## Tuning the in-plane stress of Na2PdC2 (P-3m1) by biaxial strain in the (0001) plane

Task: find the biaxial strain in the (0001) plane at which the in-plane stress of Na2PdC2 (P-3m1) reaches -0.8 GPa, within 0.1 GPa. Calculations with PET-OMat-S in UPET. Runs are available only at -2, -1, +1 and +2 %.

Initial setting -2 %, result -1.5 GPa. -1 % was chosen next because more stretching needs more tensile stress and the value so far is too low. It gives -0.8 GPa. This is within the tolerance around the target of -0.8 GPa, so the search ends here after two runs.